We want to find the biaxial strain in the (001) plane at which HfCo2Si2 (I4/mmm) has a density of states near the Fermi level of 0.51 states/eV per atom, give or take 0.01 states/eV per atom. To find it, we run PBEsol calculations in VASP. The available settings are limited to -2.4, -1.2, 0, +1.2 and +2.4 %.

We start at -2.4 % and get 0.43 states/eV per atom. The value from the first run, made at one end of the range of settings, is too low. The remaining candidates all lie on one side of it. Taking 0 % next, we get 0.51 states/eV per atom. That is within the tolerance, so the search ends here.